This section finds the share of Si replaced by Ge at which Si (diamond) has a lattice parameter a of 5.44 Å, within 0.01 Å. The runs use PET-MAD-S 1.6 in UPET. Values can be obtained at 0, 37.5, 50, 87.5 and 100 %, but not in between.

At 37.5 %, the first run gives 5.52 Å. The result is too high, but one run cannot show which way to move. A second run at 87.5 % gives 5.65 Å.

By a linear estimate from the last two runs, the target lies at about 7 %. The next run is at 0 %, the closest setting. It gives 5.44 Å. With this, the target is reached. Three runs were needed in total.